We want the strain along [010] under uniaxial stress at which BaSrCl2F2 (Imma) has a volume per atom of 21.813 Å³, give or take 0.008 Å³. I used PET-MAD-S 1.6 in UPET 0.3.1 to find it. Any run would have to use one of -1, -0.5, 0, +0.5 and +1 %.

Starting at 0 %, I got 21.755 Å³.

The current value is too low. The relevant fact here is that stretching a crystal usually gives it more volume. Following it, the next setting is +1 %. That run gives 21.831 Å³.

The target is bracketed by 0 % and +1 %. A run at +0.5 %, between the two, gives 21.793 Å³.

The target of 21.813 Å³ lies between the results for +0.5 % and +1 %. These two are neighbouring settings. Neither result is within the tolerance. The closer one is +1 %, with 21.831 Å³. A straight line between the two results would reach the target at about +0.76 %.